What share of Pb replaced by Sn brings the density of Pb4Te2SeS (C2/m) to a target value

The question is at which share of Pb replaced by Sn the density of Pb4Te2SeS (C2/m) reaches 6.5 g/cm³, within 0.1 g/cm³. I answered it with calculations using PBEsol in VASP. Runs were only possible at 0, 37.5, 62.5, 87.5 and 100 %, so the answer is limited to those points.

A first run at 0 % yields 8.3 g/cm³. With the first run at the end of the range already too high, the search could only move one way. Running 37.5 % gave 7.5 g/cm³. Based on a straight line through the previous two runs, about 84 % should do it. Running at 87.5 %, the nearest option, gives 6.5 g/cm³. That matches 6.5 g/cm³ within tolerance, so the search is done.